This page records a search for the strain along [1-100] under uniaxial stress that brings the mean nearest-neighbour distance of TaWTe2Se2 (P-6m2) to 2.6730 Å (tolerance 0.0010 Å), using optB88-vdW in CP2K. I have -3, -2, -1 and 0 % to choose from when setting up runs, and nothing in between.

The first run, at 0 %, gives 2.6962 Å.

The result so far is too high. Since stretching a crystal usually moves its atoms apart, I moved to -2 %, which gives 2.6801 Å.

Drawing a straight line through the last two results puts the target near -2.9 %. So next is -3 %, giving 2.6724 Å.

That is within the tolerance, so the search ends here.